# Matching the density of Zr3Si3P8 (P-6) to a target through the pressure

At which pressure does the density of Zr3Si3P8 (P-6) reach 4.26 g/cm³, within 0.05 g/cm³? Calculations with PBEsol in the unnamed code answer this. The calculations are limited to 0, 5, 10, 15 and 20 GPa.

At 0 GPa, the starting value is 3.84 g/cm³. The value so far is too low. Since pressure raises the density, the next setting is 5 GPa, which gives 4.08 g/cm³.

From a straight line through the last two runs, the estimate is 8.7 GPa. The run at 10 GPa, nearest to it, gives 4.29 g/cm³. That matches 4.26 g/cm³ within tolerance, so the search stops here, after three runs.